# Tuning the mean nearest-neighbour distance of Ta3VS10 (P4mm) by pressure

At which pressure does the mean nearest-neighbour distance of Ta3VS10 (P4mm) equal 2.2862 Å, within 0.0020 Å? The question is answered by SevenNet-0 calculations in SevenNet 0.13.0. The setting can take only the values 0, 1, 2, 3 and 4 GPa, and no others are available for calculation.

Starting at 4 GPa, the calculation gives 2.2475 Å. At this stage the result was too low. It is known that pressure usually brings the atoms closer together. Accordingly, the search moved to 3 GPa, where the calculated value was 2.2570 Å. Drawing a straight line through the two latest results gives about -0.1 GPa for the target. The run is made at 0 GPa, the nearest available setting, and yields 2.2906 Å. The results at 0 GPa and 3 GPa bracket the target. The intermediate setting 2 GPa gives 2.2672 Å. The target lies between the results at 0 GPa and 2 GPa, so the next run is made at 1 GPa, between them. It gives 2.2783 Å. Between the adjacent settings 0 GPa and 1 GPa the calculated value passes the target of 2.2862 Å, but neither result is within the tolerance. Interpolating linearly gives an estimated setting of about 0.4 GPa. The closest result obtained is that for 0 GPa, 2.2906 Å.